Tuning the mean nearest-neighbour distance of NbReTe2S2 (Pmn2_1) through the biaxial strain in the (001) plane

The aim of this part is to find the biaxial strain in the (001) plane at which the mean nearest-neighbour distance of NbReTe2S2 (Pmn2_1) reaches 2.530 Å, to within 0.001 Å, using r2SCAN+D3(BJ) calculations in GPAW. Only the settings -1.2, 0, +1.2 and +2.4 % were available for the runs.

A first run was made at 0 % and gave 2.521 Å.

Physics gives a clear hint here: stretching a crystal usually moves its atoms apart. With the value too low, the next setting to try was +2.4 %, and it produced 2.530 Å. This is close enough to the target of 2.530 Å, so the search ended after two runs.